This page tracks a search for the biaxial strain in the (0001) plane that brings the effective electron mass of Al4Se3S (P3m1) to 0.734 mₑ within 0.010 mₑ, with each run done in VASP at the PBE+D3(BJ) level. The calculations can only be carried out at -1.5, 0, +1.5 and +3 %, so the answer has to come from among these settings.

The first run, at 0 %, gives 0.766 mₑ. Because the result is too high and the trend is not yet known, a second calculation follows at +3 %, with 0.670 mₑ. The linear estimate from the last two runs is about +1.0 %. The closest setting we can use is +1.5 %, which yields 0.704 mₑ. Between the neighbouring settings 0 % and +1.5 % the result passes the target of 0.734 mₑ, yet neither of them lands within the tolerance. The closest we can get is +1.5 %, which gives 0.704 mₑ. A linear estimate between the two places the target at about +0.8 %.